Target: a mean nearest-neighbour distance of 2.856 Å (tolerance 0.002 Å) for Ag (fcc), adjusted through the thickness of a film with (110) faces. Method: PBE, Quantum ESPRESSO 7.5. The computed settings are restricted to 4.4, 8.8, 13.2 and 17.6 Å.

The first run, at 8.8 Å, gives 2.870 Å. Since the result exceeds the target and one run does not indicate the direction, a second calculation was made at 13.2 Å. It yields 2.883 Å. The previous change moved the value away from the target. A run on the opposite side, at 4.4 Å, gives 2.857 Å. This value lies within the tolerance of the target, and the search stops here.